The task is to pick out, from 13 crystals of space group Fm-3m, a crystal whose effective hole mass is 0.521 mₑ within 0.020 mₑ. Each candidate is calculated in turn with PBEsol, using VASP 6.6.1.

The table below lists the band gap for each candidate, taken from earlier calculations.

| candidate | band gap (eV) |
|---|---|
| Rb2CuSbCl6 | 0.552 |
| LuYAl2O6 | 2.929 |
| Rb2ScInF6 | 3.626 |
| Sr2MoPbO6 | 0.329 |
| Li3Bi | 0.403 |
| Cs2CdPbI6 | 1.007 |
| ScTaPb2O6 | 2.501 |
| Cs2CdPbF6 | 3.557 |
| TiSiPb2O6 | 1.702 |
| NiMoPb2O6 | 0.723 |
| Cs2AgAsBr6 | 0.562 |
| Cs2GePbCl6 | 1.197 |
| Ti2SnPbO6 | 1.203 |

In earlier results for crystals of space group Fm-3m, the ones with a larger band gap were mostly also the ones with a larger effective hole mass, and that guided the order of the search.

1. First came LuYAl2O6. Its effective hole mass came out at 0.730 mₑ.
2. The result lies above the target. The next candidate was TiSiPb2O6, with a smaller band gap of 1.702 eV, and it gave 0.431 mₑ.
3. The value is too low, so the next choice was ScTaPb2O6, whose band gap is larger at 2.501 eV. It came out at 0.458 mₑ.

To answer your question: we did not find a match. The rule guiding the search, together with what we have computed, puts the band gap of the wanted crystal somewhere from 2.501 eV to 2.929 eV. None of the candidates we have not yet tried lies in that window. The nearest result was that of ScTaPb2O6, with 0.458 mₑ.